The task is to find the biaxial strain in the (100) plane at which Cd4HgSe5 (I-4m2) has a density of 6.163 g/cm³, within 0.010 g/cm³. I use Stillinger-Weber in LAMMPS 22 Jul 2025 for the calculations. I can only run the calculations at 0, +1, +2 and +3 %, so the answer must be picked from these settings.

My first run, at 0 %, gives 6.248 g/cm³. With the value too high, I look at what we know: stretching a crystal usually lowers its density. This points me to +1 %, and that run gives 6.168 g/cm³. That is close enough to 6.163 g/cm³, and the search ends.